Goal of this workflow: among 10 crystals of space group P-6m2, find one whose Fermi velocity is within 0.1 ×10⁵ m/s of 4.3 ×10⁵ m/s. The candidates are calculated one at a time in CP2K at the PBE level.

Earlier calculations give the mean nearest-neighbour distance of all candidates, collected in the following table.

| candidate | mean nearest-neighbour distance (Å) |
|---|---|
| GaIr2Bi | 2.640 |
| TaMoN2 | 2.205 |
| W2SiC | 2.302 |
| TiPbN2 | 2.248 |
| ZrVN2 | 2.157 |
| InCuPCl | 2.618 |
| Ag2AuSn | 2.940 |
| SrPbP | 3.079 |
| W2SiB | 2.343 |
| ZrNbN2 | 2.245 |

Previous results for crystals of space group P-6m2 show Fermi velocity mostly increasing with mean nearest-neighbour distance, so the candidates are chosen with that in mind.

For SrPbP, the first candidate, we get 6.6 ×10⁵ m/s.

Too high, so we pick a candidate with a smaller mean nearest-neighbour distance. GaIr2Bi has 2.640 Å and gives 5.7 ×10⁵ m/s.

We need to come down, so we try W2SiB, whose mean nearest-neighbour distance of 2.343 Å is smaller. The calculation gives 3.6 ×10⁵ m/s.

Too low, so we pick a candidate with a larger mean nearest-neighbour distance. InCuPCl has 2.618 Å and gives 4.3 ×10⁵ m/s.

The result lies within the tolerance, which makes this crystal the answer.